# Finding the shear strain between [001] and [010] that gives Cu5AuSn6 (C2/m) a target mean nearest-neighbour distance

Goal: a mean nearest-neighbour distance of 2.5898 Å (tolerance 0.0005 Å) for Cu5AuSn6 (C2/m), by adjusting the shear strain between [001] and [010]. Method: PET-MAD-S 1.6 in UPET 0.3.1. The available settings are limited to 0, +2.25, +4.5 and +6.75 %, and I have no runs at any other value.

I began with a run at 0 %, which gave 2.5977 Å.

I started at the end of the available range and got a value that was too high. That leaves only the settings on one side, and I continued with +2.25 %, which gave 2.5947 Å.

The linear estimate from the two latest runs is +5.9 %. Taking the nearest setting, +6.75 %, I obtained 2.5888 Å.

The target lies between the results at +2.25 % and +6.75 %, so I ran +4.5 % next. It gave 2.5915 Å.

This search stops without a setting that meets the tolerance. The target of 2.5898 Å falls between the results of the adjacent settings +4.5 % and +6.75 %, and neither is close enough. The best available is +6.75 %, which gave 2.5888 Å. A linear estimate between them places the target at about +5.9 %.